The pressure required for a target effective hole mass in HfO2 (Pca2_1)

The aim was to find the pressure for which the effective hole mass of HfO2 (Pca2_1) equals 1.982 mₑ within 0.008 mₑ. All runs used PBEsol in VASP 6.6.1. Calculations are available only at the following settings: 0, 2.5, 5 and 7.5 GPa.

The search started at 0 GPa with a result of 1.910 mₑ. The first run used the extreme setting and returned a value that was too low. This left settings on a single side of it, of which 2.5 GPa was tried next. The result was 1.940 mₑ. The straight line through the last two points meets the target at roughly 6.0 GPa. We therefore ran 5 GPa, the nearest available setting, and obtained 1.987 mₑ. The tolerance is thus satisfied, and the search terminates after three runs.

For reference, all calculations are collected below in the sequence in which they were carried out.

| pressure (GPa) | hole mass (mₑ) |
|---|---|
| 0 | 1.910 |
| 2.5 | 1.940 |
| 5 | 1.987 |